**Finding the pressure at which Zr2SN2 (P6_3/mmc) reaches a given lattice parameter a**

Here it is shown how the pressure can be found at which the lattice parameter a of Zr2SN2 (P6_3/mmc) equals 3.5919 Å to within 0.0010 Å. Each run is a calculation with PET-MAD-S 1.6+D3(BJ) in UPET 0.3.1. For this question, the settings at which runs can be carried out are 0, 1.5, 3 and 4.5 GPa, and no others.

To begin with, a calculation is made at 1.5 GPa. It gives 3.6012 Å. So far the result is too high. It is known that pressure usually shortens the lattice parameters. Accordingly, 4.5 GPa is tried next, and 3.5831 Å is obtained. A straight line through the last two runs reaches the target at about 3.0 GPa. The nearest setting available is 3 GPa, where 3.5919 Å is obtained. The required accuracy has been reached, and the search is finished with three runs.